To find the biaxial strain in the (0001) plane for which the minimum optical phonon frequency of ZnSiN2 (R3m) equals 163.7 cm⁻¹ within 0.6 cm⁻¹, we run a series of LDA calculations in SIESTA. Runs can be carried out at -2.4, -1.2, 0, +1.2 and +2.4 % but not in between or beyond these settings.

At +2.4 %, the starting point, the result is 168.1 cm⁻¹.

With the first run already at an end of the range and its value too high, there was just one direction left to go. Moving that way to 0 % gave 164.0 cm⁻¹.

Since this lies within the tolerance, no further runs are needed.